## The minimum direct gap of crystals that contain germanium and the selection of a candidate

Among 12 crystals that contain germanium, the aim is to find one with a minimum direct gap of 0.5 eV, within 0.1 eV, calculating one candidate at a time with WC in FLEUR. Structural relaxation had already been done with PBEsol, and the calculations use those structures.

Each candidate's mean atomic mass is known in advance, as the following table shows.

```
candidate,structure,mean atomic mass (u)
MgZnGe2O6,R3,33.1
Ge3TeSeS,Cm,76.1
Si3Ge,P-4m2,39.2
ZrSi2GeO8,Cmm2,29.0
SiGe2,I4_1/amd,57.8
SiGeO4,Cmmm,27.5
GeSnO3,cubic perovskite,47.9
SiGeO4,I-4m2,27.5
GeSn3O8,P2/m,46.4
ZrTiGe2O6,R3m,38.0
TiGeO3,cubic perovskite,33.7
HfGe5N8,R-3m,46.7
```

Earlier results for crystals that contain germanium show that those with a higher mean atomic mass mostly have a smaller minimum direct gap. This guides the choice among the candidates.

For TiGeO3, the first candidate, the minimum direct gap comes out as 2.1 eV.

With the value too high, HfGe5N8 follows, having a higher mean atomic mass of 46.7 u. It gives 0.8 eV.

The last two results, joined by a straight line, point to a mean atomic mass of about 49.7 u. With 47.9 u, GeSnO3 comes closest of the remaining candidates. Its result is 2.4 eV.

The result for GeSnO3 moved away from the target, against the rule of thumb, so mean atomic mass is not all that counts. The search continues. Next comes Ge3TeSeS, chosen for its higher mean atomic mass of 76.1 u because the last result was too high, and it yields 0.3 eV.

Since the value is too low, a crystal with a lower mean atomic mass is chosen next. This is SiGe2, with 57.8 u, and it gives 0.5 eV.

Since the result is close enough to the target of 0.5 eV, this is the crystal sought, found after five runs.